Among 15 crystals of three elements, one with a transverse speed of sound of 6.62 km/s is sought. The tolerance is 0.10 km/s. Calculations run one by one with UPET and PET-OMat-S.

The following table shows the mean nearest-neighbour distance for each candidate. The values come from earlier calculations.

| candidate | structure | mean nearest-neighbour distance (Å) |
|---|---|---|
| Ge2Sn3Pb | P3m1 | 2.765 |
| FeRuSb4 | P2_12_12 | 2.588 |
| In2AuSb3 | Cm | 2.752 |
| TiNbSi2 | Pmm2 | 2.608 |
| MnGeS2 | C2/m | 2.623 |
| MoSiGe | Cmcm | 2.646 |
| Ti2Si3C5 | P3m1 | 1.932 |
| Ta2Nb3P5 | P-6m2 | 2.548 |
| Al3Ni4Sn | Im-3m | 2.565 |
| ErScC4 | Pmmm | 1.884 |
| TaMoN2 | P6_3/mmc | 2.201 |
| Ti2SnP | P6_3/mmc | 2.540 |
| Si5SnN8 | R-3m | 1.853 |
| Y5Ga2N7 | R3m | 2.147 |
| Mg3PCl3 | Pm-3m | 2.620 |

Among crystals of three elements, a larger mean nearest-neighbour distance mostly goes with a lower transverse speed of sound. This rule comes from earlier results. It is used to pick the next candidate.

The search starts with Y5Ga2N7. The result is 2.67 km/s.

The result falls short. Next comes Si5SnN8, with a smaller mean nearest-neighbour distance of 1.853 Å. The calculation gives 6.57 km/s.

This result meets the target of 6.62 km/s. The search ends with this crystal.